## Which of the crystals that contain aluminium has the formation energy I need

Which of these 10 crystals that contain aluminium has a formation energy of -0.5102 eV/atom, within 0.1000 eV/atom? I calculated the formation energy with SevenNet-0 in SevenNet, one candidate at a time.

The table below gives the volume per atom of each candidate, taken from earlier calculations.

```
candidate       structure  volume per atom (Å³)
LuYAl2O6             Pmma                  10.3
AlGaIn2N4            Aem2                  13.5
Al2In3As4P            R3m                  26.3
Ti2AlN               R-3m                  13.3
ScAlGa2O6             R-3                  10.2
LaScAl2O6             R32                  10.5
RbKAl2Br8            Cmmm                  33.7
AlInO3                R3m                  11.3
Mg3ScAl3In2O12         Cm                  11.4
ScAlIn2N4            Cmmm                  11.7
```

In earlier results for crystals that contain aluminium, the formation energy is mostly higher when the volume per atom is larger. This trend guides the choice.

I began with Al2In3As4P and got -0.3190 eV/atom. To bring the value down I chose Ti2AlN, with a smaller volume per atom (13.3 Å³). It gives -1.2395 eV/atom. Below the target, so I went to a larger volume per atom. AlGaIn2N4 (13.5 Å³) gives -0.4271 eV/atom. This crystal fits the target within the tolerance, and I stopped the search after three runs.